# The formation energy of crystals of space group P3 and the search for a target value

For a set of 12 crystals of space group P3, the task is to find one with a formation energy of -0.85 eV/atom, within 0.10 eV/atom. Candidates are calculated one by one with MACE-MPA-0 in MACE 0.3.16.

Values of mean nearest-neighbour distance from earlier calculations are collected for all candidates in the following table.

```
candidate     mean nearest-neighbour distance (Å)
Si3C                                       1.9462
Ta2Nb3VN6                                  2.0606
SiGe2SnO8                                  1.7144
Si3Sn                                      2.4349
BaLi2MgAsPO8                               1.8113
Si3GeO8                                    1.6328
Ta3NbV2N6                                  2.0298
ZrHf2W3N6                                  2.1239
SrLi2MgAsPO8                               1.7923
Ta4NbVN6                                   2.0609
CaLi2MgAsPO8                               1.7740
Ta2NbN3                                    2.0723
```

The choice was guided by earlier results for crystals of space group P3, among which those with a larger mean nearest-neighbour distance mostly also have a higher formation energy. The first candidate is CaLi2MgAsPO8, and its formation energy comes out as -2.45 eV/atom. Because this is too low, we move to a larger mean nearest-neighbour distance and calculate Ta2NbN3, whose mean nearest-neighbour distance is 2.0723 Å. This gives -1.02 eV/atom. From a straight line through the last two results, the target should lie at a mean nearest-neighbour distance of about 2.1078 Å. ZrHf2W3N6, at 2.1239 Å, is the nearest of those left and gives -0.79 eV/atom. This crystal is therefore the one the search was looking for.